TaVO5 (Pm): adjusting the pressure to reach a given minimum direct gap

Using SIESTA 5.4.2 and PBE, we look for the pressure at which the calculated minimum direct gap of TaVO5 (Pm) equals 1.30 eV, allowing a deviation of 0.01 eV. Keep in mind that runs are available only at 0, 1.5, 3, 4.5 and 6 GPa, so the answer has to be one of these values.

The first calculation, at 0 GPa, yields 1.37 eV.

Since the first run already sat at an end of the range and came out too high, the search can only move the other way. 3 GPa gives 1.30 eV. Since the value now falls within the tolerance, no further runs are needed, and the search finishes after two runs.